The target is a volume per atom of 19.0 Å³ ± 0.6 Å³. Among 12 crystals of four elements, candidates are calculated one by one using LDA (VASP).

The candidates and their known mean atomic mass:

\begin{tabular}{lr}
\hline
candidate & mean atomic mass (u) \\
\hline
Mg4CdHgO6 (P2/m) & 42.18 \\
SrNbBiS6 (P312) & 64.65 \\
Al5GaSb3P3 (Cm) & 55.24 \\
Ba2SbAsS6 (Fm-3m) & 66.37 \\
AlGa2InAs4 (Amm2) & 72.62 \\
ZrHf2Nb3N6 (P3m1) & 67.58 \\
Zn4Si3GeSb8 (P-4) & 87.03 \\
TaNbV2Se8 (C2/m) & 83.96 \\
Li2NbOsSe6 (R3) & 77.08 \\
HfTi2C2N (I4mm) & 52.04 \\
La2TiBiO6 (Fm-3m) & 63.07 \\
LaAgTeO (P3m1) & 97.59 \\
\hline
\end{tabular}

Candidates are ordered using a trend found earlier for crystals of four elements, in which a higher mean atomic mass mostly goes with a larger volume per atom.

1. The search starts with La2TiBiO6: 14.1 Å³.
2. The result is too low. Next is a crystal with a higher mean atomic mass: Li2NbOsSe6, with 77.08 u. It gives 19.2 Å³.

With this result, the crystal matching the target of 19.0 Å³ is found.